## Locating the thickness of a film with (110) faces at which AgPS3 (C2/m) attains a given band gap

We seek the thickness of a film with (110) faces at which the band gap of AgPS3 (C2/m) equals 1.538 eV to within 0.008 eV. The calculations use PBE as implemented in GPAW 26.7.0. Runs are limited to 5.7, 11.3, 17 and 22.6 Å, and no intermediate settings are available.

A first calculation is made at 11.3 Å and gives 1.496 eV. As the result is too low and the direction of change is not yet known, a second calculation follows at 17 Å. It yields 1.436 eV. The direction was wrong, so the search continues on the other side, at 5.7 Å. It yields 1.538 eV. The result is within the tolerance of the target value, so no further runs are needed.